CuAuSn8 (C222): finding the strain along [100] under uniaxial stress for a given transverse strain

The task is to find the strain along [100] under uniaxial stress at which CuAuSn8 (C222) has a transverse strain of -0.7 %, within 0.1 %. The runs use PBEsol in VASP 6.6.1. The set of possible settings is fixed. It consists of -2, -1, +1 and +2 %.

The first run is at +1 %. It gives -0.4 %.

Because a crystal that is stretched in one direction usually shrinks across it and the current value is too high, the next setting to try is +2 %. This yields -0.7 %. The target was -0.7 %. This result is within the tolerance, so the search ends.